Which of the crystals that contain niobium has the density of states near the Fermi level we need

Out of 10 crystals that contain niobium, we want the one with a density of states near the Fermi level of 0.52 states/eV per atom within 0.04 states/eV per atom. The density of states near the Fermi level comes from r2SCAN+rVV10 calculations in VASP, done candidate by candidate. The atomic positions and cell shapes used here were obtained earlier with LDA.

The candidates and their known mean atomic mass are listed in the table below.

```
candidate	mean atomic mass (u)
Ta3Nb2 (C2/m)	145.73
K2TaNbSe6 (P4/mmm)	82.59
TiTaNbMo3 (Cmm2)	101.60
NbN (wurtzite)	53.46
HfNbCN (R3m)	74.35
NbN (zinc blende)	53.46
Hf2Nb3N5 (P-6m2)	70.57
Ti2Nb3N5 (P-6m2)	44.45
NbSiC2 (P6_3mc)	36.25
TaNb5 (P2/m)	107.58
```

A useful guide for crystals that contain niobium: in earlier results, a higher mean atomic mass mostly came with a higher density of states near the Fermi level. We choose candidates with this in mind.

For Ta3Nb2, the first candidate, the density of states near the Fermi level is 1.24 states/eV per atom.

Too high. The next candidate is K2TaNbSe6, with a lower mean atomic mass of 82.59 u, and it gives 0.35 states/eV per atom.

From the two latest results, a straight line gives a mean atomic mass of roughly 94.65 u. Among those left, TiTaNbMo3 is nearest with 101.60 u, and its result is 0.86 states/eV per atom.

This search ended without a match. Going by the results so far and the rule that guided the search, the crystal we want should have a mean atomic mass between 82.59 u and 101.60 u, but none of the candidates we have not yet tried falls in that range. The closest we came was K2TaNbSe6, at 0.35 states/eV per atom.